## The minimum direct gap of Al6Sb2As3P (P3m1) as a function of the pressure

For Al6Sb2As3P (P3m1), the aim is a minimum direct gap of 0.56 eV, within 0.01 eV, and the quantity to be varied is the pressure. The calculations were carried out at the PBE level in VASP 6.6.1. Calculations are, however, available only at 0, 2, 4 and 6 GPa, so the answer must be drawn from these settings alone.

The calculation at 2 GPa returns 0.44 eV. The result lies below the target, but one run cannot indicate the direction to move. A second run at 0 GPa gives 0.36 eV. The direction was wrong. A run at 4 GPa, on the opposite side, gives 0.51 eV. On a linear estimate, the target should be met at approximately 5.3 GPa. The closest setting on offer is 6 GPa, and there the result is 0.56 eV. The target of 0.56 eV is thereby met to within the tolerance, and the search stops here.

For reference, every run is gathered in the following table, arranged in the order in which it was made.

| pressure (GPa) | minimum direct gap (eV) |
|---|---|
| 2 | 0.44 |
| 0 | 0.36 |
| 4 | 0.51 |
| 6 | 0.56 |